Looking for the right effective hole mass among crystals of space group Cm that contain nitrogen

Which of 10 crystals of space group Cm that contain nitrogen has an effective hole mass of 1.2 mₑ, within 0.1 mₑ? Calculations with LDA in CP2K, one candidate at a time, can find out. These values rest on structures that had already been relaxed with a different method, PBEsol. For every candidate, the minimum direct gap is known from previous calculations:

```
candidate	minimum direct gap (eV)
YSc2Al3N6	1.20
Sc2Al3BN6	3.01
ScAlGa2In2N6	1.47
YSc2Ga3N6	1.45
Sc5AlGaN7	1.01
AlGaIn3N5	0.76
YSc2In3N6	1.41
MgGe2PbN4	1.16
YSc3B2N6	2.21
Sc3AlGaN5	1.37
```

Guided by earlier results for crystals of space group Cm that contain nitrogen, the search relies on the finding that those with a larger minimum direct gap mostly show a larger effective hole mass. Starting with MgGe2PbN4, the calculation gives 1.0 mₑ. Below the target, then. Next in line is YSc2Al3N6, chosen for its larger minimum direct gap of 1.20 eV, and it gives 0.5 mₑ. The result for YSc2Al3N6 moved away from the target, against the rule of thumb, so minimum direct gap is not all that counts. The search goes on. Since the value is below the target, ScAlGa2In2N6 follows, its minimum direct gap of 1.47 eV being larger. It returns 1.1 mₑ. That matches the target of 1.2 mₑ, so this crystal is the one sought.